# Determination of the biaxial strain in the (0001) plane that sets the mean nearest-neighbour distance of KCrS2 (R-3m)

Question: at which biaxial strain in the (0001) plane does the mean nearest-neighbour distance of KCrS2 (R-3m) reach 2.591 Å, within 0.002 Å? Calculations with r2SCAN in VASP 6.6.1 are used to answer it. For this search, runs are limited to -3.6, -2.4, -1.2 and 0 %.

A first calculation at 0 % gives 2.617 Å. The current value is too high. Since stretching a crystal usually moves its atoms apart, the next run moves to -1.2 %, which gives 2.605 Å. A straight line through the last two runs reaches the target at about -2.6 %. The nearest available setting is -2.4 %, which gives 2.592 Å. With this result inside the tolerance of the target, the search is complete.